Which of the crystals that contain silicon has the wanted minimum optical phonon frequency

We seek, among 13 crystals that contain silicon, a crystal whose minimum optical phonon frequency is 215.36 cm⁻¹, to within 8.00 cm⁻¹. Candidates are calculated one after another with PBE in GPAW 26.7.0.

The table below lists the volume per atom of each candidate, as known from earlier calculations.

<table>
<tr><th>candidate</th><th>structure</th><th>volume per atom (Å³)</th></tr>
<tr><td>Si3Ge4Sn</td><td>Pmm2</td><td>23.781</td></tr>
<tr><td>W3MoSi8</td><td>Cmmm</td><td>13.687</td></tr>
<tr><td>Pt2Si</td><td>I4/mmm</td><td>15.859</td></tr>
<tr><td>Si3C5</td><td>P-43m</td><td>9.300</td></tr>
<tr><td>SiSnC2</td><td>P3m1</td><td>13.385</td></tr>
<tr><td>CoMoSi</td><td>half-Heusler</td><td>14.257</td></tr>
<tr><td>CoPtSi</td><td>half-Heusler</td><td>14.029</td></tr>
<tr><td>HfSiC2</td><td>P-4m2</td><td>13.329</td></tr>
<tr><td>SiSe2</td><td>I-42d</td><td>27.503</td></tr>
<tr><td>Ti3Pt3SiGe2</td><td>P3m1</td><td>17.630</td></tr>
<tr><td>W2Si3Ge</td><td>P4mm</td><td>14.135</td></tr>
<tr><td>SiGe3</td><td>P3m1</td><td>22.964</td></tr>
<tr><td>Si2GeC</td><td>Pmm2</td><td>15.892</td></tr>
</table>

Among crystals that contain silicon, a larger volume per atom has in earlier results mostly gone together with a lower minimum optical phonon frequency. The search draws on this tendency. The first candidate is Ti3Pt3SiGe2. Its minimum optical phonon frequency comes out as 69.04 cm⁻¹. The value lies below the target. A smaller volume per atom is called for, and Si3C5, at 9.300 Å³, gives 376.80 cm⁻¹. A straight line through the last two results puts the target at a volume per atom of about 13.670 Å³. Among the remaining candidates, W3MoSi8 comes nearest with 13.687 Å³, and it gives 115.89 cm⁻¹. A linear estimate gives a volume per atom of about 12.014 Å³ for the target. Of the candidates left, HfSiC2 lies closest, at 13.329 Å³. It gives 213.89 cm⁻¹. With 213.89 cm⁻¹, HfSiC2 lies within the tolerance. The search ends after four runs.